Of 10 oxygen-doped crystals, we looked for one with a substitution energy of -0.74 eV to within 0.06 eV, calculating the substitution energy with PBE in VASP for one candidate at a time.

From earlier calculations, the candidates had the following values of distance to the site's neighbours:

```json
[
  {"candidate": "Si3Ge3N8", "crystal structure": "R3", "defect": "O-doped, cell of 28 atoms", "mean distance to neighbours (Å)": 1.93},
  {"candidate": "HfMoC", "crystal structure": "P3m1", "defect": "O-doped, cell of 27 atoms", "mean distance to neighbours (Å)": 2.25},
  {"candidate": "GaAl3N4", "crystal structure": "Pm", "defect": "O-doped, cell of 32 atoms", "mean distance to neighbours (Å)": 2.03},
  {"candidate": "Al2Ga3InN6", "crystal structure": "Cm", "defect": "O-doped, cell of 24 atoms", "mean distance to neighbours (Å)": 2.09},
  {"candidate": "YScIn2N4", "crystal structure": "R-3m", "defect": "O-doped, cell of 32 atoms", "mean distance to neighbours (Å)": 2.39},
  {"candidate": "Ti2NCl", "crystal structure": "P-6m2", "defect": "O-doped, cell of 36 atoms", "mean distance to neighbours (Å)": 2.21},
  {"candidate": "Zr3Sn3N8", "crystal structure": "R-3m", "defect": "O-doped, cell of 28 atoms", "mean distance to neighbours (Å)": 2.26},
  {"candidate": "TaNbN", "crystal structure": "P31m", "defect": "O-doped, cell of 27 atoms", "mean distance to neighbours (Å)": 2.18},
  {"candidate": "Hf3N4", "crystal structure": "I-43d", "defect": "O-doped, cell of 28 atoms", "mean distance to neighbours (Å)": 2.48},
  {"candidate": "GaAlN2", "crystal structure": "P-4m2", "defect": "O-doped, cell of 32 atoms", "mean distance to neighbours (Å)": 2.02}
]
```

We relied on a trend seen earlier for oxygen-doped crystals, where those with a larger distance to the site's neighbours mostly had a lower substitution energy.

The first candidate was O-doped Zr3Sn3N8, with a substitution energy of -2.02 eV.

This was too low, so the next candidate had a smaller distance to the site's neighbours: O-doped Si3Ge3N8, at 1.93 Å. It gave -0.49 eV.

A straight line through the last two results put the target at a distance to the site's neighbours of about 1.98 Å. Of those left, O-doped GaAlN2 came nearest, at 2.02 Å, and gave -0.75 eV.

It met the target of -0.74 eV, so no further crystals were examined.